## Determination of the biaxial strain in the (001) plane required for a target density in Cd2Pb3Se5 (C2/m)

The density of Cd2Pb3Se5 (C2/m) was calculated with MACE at the MACE-MPA-0 level for several values of the biaxial strain in the (001) plane, until a value of 7.66 g/cm³ was reached within 0.02 g/cm³. The available settings are restricted to -2, -1, 0, +1 and +2 %.

The search was started at 0 %, where 7.47 g/cm³ was found. The value obtained so far was too low. Since stretching a crystal usually lowers its density, the search moved to -2 %, which gave 7.66 g/cm³. The target of 7.66 g/cm³ is thus met within the tolerance, and the search was concluded after two runs.